The question is at which biaxial strain in the (001) plane the volume per atom of V2RuWO10 (Pmn2_1) reaches 15.57 Å³, within 0.02 Å³. Calculations with r2SCAN in the unnamed code answer it. The permitted settings are 0, +1, +2 and +3 %. Runs at other settings are not possible.

A first calculation at +3 % yields 15.75 Å³. The value so far is too high. It is known that stretching a crystal usually gives it more volume. The next setting is chosen on the side this points to. That setting is +1 %. It gives 15.56 Å³. This is close enough to the target. No further runs are needed. Interpolating between the runs gives about +1.11 % for exactly 15.57 Å³.